The search looked for an effective electron mass of 0.51 mₑ, within 0.02 mₑ, among 8 crystals that contain sulfur. Each candidate was calculated in turn in VASP at the PBE level. Values of minimum direct gap from earlier calculations were available for all candidates and are given below.

| candidate | structure | minimum direct gap (eV) |
|---|---|---|
| Ag3SbS3 | R3c | 1.526 |
| MgCd2Se2S | P-3m1 | 0.948 |
| Na2Bi2TeS3 | Cm | 1.262 |
| Al3GaS6 | R3 | 2.077 |
| La2SO6 | C2/c | 4.930 |
| NbTlS3 | Pnma | 0.561 |
| HgPbS2 | P3m1 | 0.795 |
| Zn6Te2Se3S | P3m1 | 0.339 |

The choice of candidates followed earlier results for crystals that contain sulfur, in which a larger minimum direct gap mostly came with a larger effective electron mass.

1. The calculation for Zn6Te2Se3S, the starting candidate, gave 0.08 mₑ.
2. A candidate with a larger minimum direct gap was needed because the result was too low. Na2Bi2TeS3, with 1.262 eV, gave 0.21 mₑ.
3. Since the value fell short of the target, the next candidate was Al3GaS6, with a larger minimum direct gap of 2.077 eV. Its result was 0.71 mₑ.
4. A straight line through the last two results put the target at a minimum direct gap of about 1.751 eV. Of the remaining candidates, Ag3SbS3 came nearest, at 1.526 eV, and it gave 0.43 mₑ.

The search stopped at this point. Its guiding rule, applied to the results obtained so far, pointed to a minimum direct gap between 1.526 eV and 2.077 eV. No untried candidate had a minimum direct gap in that interval. The nearest value found was 0.43 mₑ, for Ag3SbS3.